This search looks among 12 crystals that contain boron for a volume per atom of 9.59 Å³, within 0.40 Å³, calculating one candidate at a time with r2SCAN+rVV10 in VASP 6.6.1. The table lists the mean atomic mass of each candidate, which is already known.

| candidate | structure | mean atomic mass (u) |
|---|---|---|
| LaB6 | Pm-3m | 29 |
| BN | NiAs type | 12 |
| TaBC2 | P6_3mc | 54 |
| AlB2N3 | Cmcm | 15 |
| GaBAsN | P3m1 | 42 |
| Sc2InBN4 | Cmmm | 34 |
| AlBAs2 | Amm2 | 47 |
| Ga3B3PN5 | P3m1 | 29 |
| PtB | P6_3/mmc | 103 |
| Sc5BN6 | R32 | 27 |
| GaBAs2 | Aem2 | 58 |
| Al2Ga2B3As7 | I-4m2 | 54 |

For crystals that contain boron, earlier results indicate that the volume per atom is mostly larger where the mean atomic mass is higher, which informs the choice of candidate.

Starting with AlBAs2, the volume per atom comes out as 18.24 Å³.

Since the result is too high, BN is chosen for its lower mean atomic mass (12 u). It gives 5.37 Å³.

Drawing a straight line through the last two results points to a mean atomic mass of about 23 u. Sc5BN6, with 27 u, is nearest among those left and gives 12.43 Å³.

From a linear estimate through the last two results, the target lies near a mean atomic mass of 21 u. The closest remaining candidate is AlB2N3, at 15 u, giving 9.35 Å³.

That value lies within the tolerance, and the search among crystals ends here after four runs.